Which of 10 crystals that contain tin has a band gap of 4.49 eV, within 0.20 eV? We calculate the band gap one candidate at a time with HSE06 in VASP. Before these calculations, r2SCAN relaxes all crystal structures.

For every candidate, the mean atomic mass is known in advance. The table lists it.

| candidate | mean atomic mass (u) |
|---|---|
| Zn2SiSnAs4 (I-4) | 72 |
| In2Sn (antifluorite) | 116 |
| Si5SnN8 (Pm) | 27 |
| SnPb (P-6m2) | 163 |
| Sn3PbTe4 (Pm-3m) | 134 |
| ZnSnS2 (P-4m2) | 62 |
| SrCaSn2O6 (Imm2) | 46 |
| ZrSn2Pb3O9 (Amm2) | 73 |
| ZrSnO4 (P2_1/c) | 46 |
| Ge4Sn3Te6Se (Cm) | 107 |

Among crystals that contain tin, a higher mean atomic mass mostly goes with a smaller band gap, according to earlier results. The search uses this to pick candidates. The first candidate is Sn3PbTe4, and its band gap comes out at 0.25 eV. We are below the target and move to a lower mean atomic mass: SrCaSn2O6, at 46 u, yields 3.65 eV. Too low. We therefore turn to Si5SnN8, whose mean atomic mass is lower at 27 u, and obtain 4.56 eV. This crystal meets the criterion, and the search closes.